At which biaxial strain in the (001) plane does the density of KSrHfBiO6 (F-43m) come to 6.938 g/cm³, within 0.010 g/cm³? Calculations with vdW-DF-cx in SIESTA are used to answer this. Calculations are available only at the following settings: 0, +0.75, +1.5 and +2.25 %.

A first calculation at +2.25 % gives 6.765 g/cm³.
The next run uses +0.75 % and gives 6.933 g/cm³. This choice follows from the value so far being too low, since stretching a crystal usually lowers its density.
This is within the tolerance, and the search ends after two runs.